This section searches 10 films with (100) faces that contain oxygen for an ionisation energy of 6.59 eV within 0.10 eV. Each candidate is calculated in turn with HSE06@PBE in GPAW. Before these calculations, the crystal structures are relaxed with PBEsol.

The table below collects the band gap of every candidate from earlier calculations.

```
candidate       crystal structure                     film  band gap (eV)
MgGe3SnO8(100)                  –  10 Å, Sn at the surface            4.6
YTaO4(100)                   P2_1                   15.3 Å            4.8
Al3GaO6(100)                    –  12 Å, Ga at the surface            5.5
MgTaNbO6(100)             P-42_1m                    9.5 Å            4.9
ZrGeO4(100)                  C2/m                   16.9 Å            5.3
NaGeNO(100)                Pca2_1                   14.0 Å            3.7
Ta2O5(100)                   Pmmn                    5.8 Å            4.2
Hf3Se2O4(100)                   –   8 Å, Se at the surface            1.7
ZrO2(100)                  Pca2_1                    5.3 Å            5.7
Ba2CaB2O6(100)               C2/m                   12.6 Å            4.5
```

Among films with (100) faces that contain oxygen, a larger band gap mostly goes with a higher ionisation energy, according to earlier results. The search uses this to pick the next candidate.

The first candidate is MgGe3SnO8(100), and its ionisation energy comes out as 6.89 eV.

To bring the result down, we take a crystal with a smaller band gap, namely Ta2O5(100) at 4.2 eV. Its result is 7.30 eV.

The result for Ta2O5(100) moves away from the target, against the rule of thumb, so the band gap does not decide the matter on its own. Since the result is too high, the next candidate has a smaller band gap. We choose NaGeNO(100) (3.7 eV) and obtain 6.54 eV.

The value lies within the tolerance, so this is the crystal in question and no further candidates need checking.